MnCuO2 (P-1): the strain along [100] under uniaxial stress needed for a target volume per atom

This search finds the strain along [100] under uniaxial stress that gives MnCuO2 (P-1) a volume per atom of 12.051 Å³, within 0.007 Å³. Each run is a PET-OMat-S calculation in UPET. The accessible settings are limited to -1, -0.5, 0, +0.5 and +1 %.

At 0 %, the first run yields 12.117 Å³. The current value is too high, and stretching a crystal usually gives it more volume. This points to -0.5 % as the next setting. It gives 12.086 Å³. A straight line through the last two runs reaches the target at about -1.06 %. The nearest available setting, -1 %, gives 12.053 Å³. That result meets the target of 12.051 Å³ within the tolerance. The search stops after three runs.